For FeNi3 (Cu3Au type), the share of Ni replaced by Pt is varied until the maximum atomic spin moment equals 3.212 μB within 0.020 μB. Each run is an r2SCAN calculation in the unnamed plane-wave code. Runs are available only at the following settings: 0, 33.3, 66.7, 83.3 and 100 %.

Starting at 66.7 %, the calculation gives 3.497 μB.

Too high. To establish the direction, the next run is at 0 %, which gives 3.210 μB. The result meets the target of 3.212 μB within tolerance. The search ends after two runs.